### Biaxial strain in the (10-10) plane as a handle on the volume per atom of SrBi2O6 (P-31m)

The question is at which biaxial strain in the (10-10) plane the volume per atom of SrBi2O6 (P-31m) reaches 16.315 Å³, within 0.050 Å³. I answered it with PET-MAD-S 1.6 calculations in UPET. For reference, the setup only allows runs at 0, +1.5, +3 and +4.5 %.

At 0 %, the first calculation comes out at 16.010 Å³.

As the value is too low and stretching a crystal usually gives it more volume, the search shifts to +1.5 %. That run gave 16.319 Å³. Good enough, as it's inside the tolerance, and the search ends there.